Suppose we need a crystal with an elastic constant C33 of 287.4 GPa, within 9.0 GPa, from a set of 10 crystals of space group R-3m. Calculations with PBE in CP2K are done for one candidate after another.

For each candidate the volume per atom is already known from earlier calculations. These values are collected below.

| candidate | volume per atom (Å³) |
|---|---|
| SiGe | 22.055 |
| BaPbF4 | 19.545 |
| ScTaC2 | 11.654 |
| SrPbF4 | 17.641 |
| Al2PN | 12.075 |
| SiSn | 28.083 |
| CaPbF4 | 16.201 |
| Ge2TeSe | 25.055 |
| YInN2 | 13.999 |
| Al2AsP | 17.517 |

The choice is guided by a trend seen in earlier results for crystals of space group R-3m: a larger volume per atom mostly comes with a lower elastic constant C33.

The first candidate is Al2PN, and its elastic constant C33 comes out as 312.9 GPa. The value lies above the target, so the next candidate should have a larger volume per atom. We choose CaPbF4 (16.201 Å³) and obtain 111.2 GPa. The result is too low. Following the rule of thumb, we pick YInN2, which has a smaller volume per atom of 13.999 Å³, and obtain 282.6 GPa. The result agrees with 287.4 GPa within the tolerance, so this is the crystal that was sought.